At which share of P replaced by As does the volume per atom of ZnSiP2 (I-42d) reach 19.583 Å³, within 0.100 Å³? We answer this with calculations using PBEsol in the unnamed plane-wave code. The runs are limited to 0, 25, 50, 75 and 100 %.

The first setting tried is 0 %. It yields 18.707 Å³. The first run was made at an extreme setting. Its result was too low. That leaves only the settings on one side. The next choice is 50 %, which gives 19.945 Å³. By a straight line through the last two points, the target lies at about 35 %. We run at 25 %, the nearest setting. This gives 19.311 Å³. The settings 25 % and 50 % sit next to each other, and 19.583 Å³ lies between their results. The tolerance is not met by either. The nearest result is 19.311 Å³, from 25 %. A straight line through both results crosses 19.583 Å³ at about 36 %.